# Screening films that contain aluminium for a desired ionisation energy

Which of 14 films that contain aluminium has an ionisation energy of 5.781 eV, within a tolerance of 0.050 eV? To answer this, the ionisation energy of individual candidates is calculated in turn with HSE06 in VASP 6.6.1. The calculations were performed on crystal structures that had first been relaxed with r2SCAN.

The following table lists the band gap of the candidates, taken from earlier calculations.

| candidate | crystal structure | film | band gap (eV) |
|---|---|---|---|
| AlIn2Sb3(100) | I-4m2 | 6.8 Å | 0.669 |
| AlAs(110) | zinc blende | 6.0 Å | 0.971 |
| AlIn2P2N(11-20) | P3m1 | 3.8 Å | 2.769 |
| Al4InSb4P(100) | I-4 | 9.6 Å | 0.904 |
| Al3GaIn2As3P3(010) | Cm | 18.2 Å | 1.803 |
| AlSb(110) | zinc blende | 6.5 Å | 0.645 |
| AlIn2SbP2(010) | Imm2 | 6.4 Å | 0.404 |
| Sc2AlIn3N6(010) | C2/m | 14.4 Å | 1.238 |
| Al2Ga3Sb4As(100) | Imm2 | 6.4 Å | 0.572 |
| ScAl2GaO6(10-10) | P-3m1 | 5.4 Å | 3.869 |
| Al2PN(11-20) | P3m1 | 6.9 Å | 2.420 |
| AlN(110) | rock salt | 15.7 Å | 2.476 |
| Al3Sb2As(010) | Imm2 | 12.7 Å | 1.339 |
| Al2SbAs(11-20) | P3m1 | 6.3 Å | 1.261 |

In selecting candidates, use is made of the observation, based on earlier results for films that contain aluminium, that a larger band gap is mostly associated with a higher ionisation energy.

1. As the first candidate, Al3Sb2As(010) is calculated, yielding an ionisation energy of 5.342 eV.
2. To raise the result, a candidate with a larger band gap is selected, namely Al3GaIn2As3P3(010) (1.803 eV). It yields 5.663 eV.
3. This value is too low, so a crystal with a larger band gap is considered next: Al2PN(11-20), whose band gap is 2.420 eV. It gives 5.765 eV.

The result matches the target of 5.781 eV within the tolerance, so this crystal is identified as the one sought.